Out of 10 crystals of space group P4/mmm, we look for a crystal whose transverse speed of sound comes to 3.816 km/s, allowing 0.080 km/s. Its transverse speed of sound is computed candidate by candidate with PBEsol in VASP 6.6.1. For each candidate, the mean atomic mass is known in advance, as shown in the following table.

```
candidate	mean atomic mass (u)
MgZr2P3Cl	47.88
NaTi2BiO6	42.37
ZnNiCu2	62.79
In2Ir	140.62
Li2HI	35.45
NiCu2Ag	73.41
AgPt	151.48
K2NiCl4	39.81
BaNaTi2O6	35.20
AgPb	157.53
```

Among crystals of space group P4/mmm, a higher mean atomic mass has mostly gone together with a lower transverse speed of sound in earlier results, and the search uses this to decide which candidate to try.

Our first calculation is for ZnNiCu2, and it returns a transverse speed of sound of 2.822 km/s.

Because the last value is too low, the next candidate should have a lower mean atomic mass. BaNaTi2O6, at 35.20 u, is chosen and yields 4.516 km/s.

If the last two results are joined by a straight line, the target falls at a mean atomic mass of about 46.60 u. The nearest candidate still available is MgZr2P3Cl, at 47.88 u, with a result of 3.571 km/s.

A straight line through the last two results puts the target at a mean atomic mass of about 44.59 u. Of the candidates left, NaTi2BiO6 comes nearest, at 42.37 u, and it gives 3.820 km/s.

With that, the search is over, since this crystal matches the target within the tolerance after four runs.